This search uses EAM in LAMMPS to find the strain along [001] under uniaxial stress at which Fe3Co5 (Pmm2) reaches a uniaxial stress of -1.087 GPa within 0.200 GPa. The calculations can only be run at the following settings: -1.5, -0.75, +0.75 and +1.5 %.

The first run, at +0.75 %, gives 1.170 GPa.

The result so far is too high. Since more stretching needs more tensile stress, the next setting should lie on the side that corrects this, so we ran -1.5 %, which gave -2.333 GPa.

Assuming the result changes linearly through the last two runs, the target lies at about -0.70 %. Using the nearest possible setting, -0.75 %, we obtain -1.227 GPa.

This result meets the target within the tolerance, so we stopped the search at this point.